Finding the biaxial strain in the (0001) plane at which Y3AlO6 (R3) reaches a target minimum direct gap

At what biaxial strain in the (0001) plane does Y3AlO6 (R3) reach a minimum direct gap of 5.364 eV, within 0.030 eV? Calculations with r2SCAN in VASP can answer that, as follows. All structures used here come from an earlier relaxation with PBEsol. Only the following settings can be run: -1.6, -0.8, 0, +0.8 and +1.6 %.

The first calculation is at +0.8 % and yields 5.184 eV. This is too low. One run does not show which direction to move in, so the second run is at +1.6 %, giving 4.998 eV. A linear estimate based on the last two runs suggests +0.03 %. The closest setting is 0 %, and the calculation there gives 5.372 eV. This result is close enough to 5.364 eV, and the search ends after three runs.

Here are all the runs described above, in the order they were made:

```
strain (%)  minimum direct gap (eV)
0.8                           5.184
1.6                           4.998
0                             5.372
```